At which share of Te replaced by Se does the Young's modulus of CaY2Te4 (P2/m) come to 64.31 GPa, within a tolerance of 0.50 GPa? Calculations with PET-OMat-S, carried out in UPET, are used to answer this. Runs were possible at 25, 50, 75 and 100 % only, and the discussion below is confined to these settings.

The first calculation, at 75 %, gives 60.77 GPa.

This value is below the target, and a single run does not reveal in which direction the setting should change. A second calculation is therefore made at 25 %, giving 55.39 GPa.

The previous step took the value further from the target. Reversing direction, a run at 100 % yields 64.39 GPa.

With this result, the target of 64.31 GPa is met within the tolerance, and the search concludes after three runs.

In summary, the complete sequence of runs is set out in the following table.

\begin{tabular}{lr}
\hline
share replaced (\%) & Young's modulus (GPa) \\
\hline
75 & 60.77 \\
25 & 55.39 \\
100 & 64.39 \\
\hline
\end{tabular}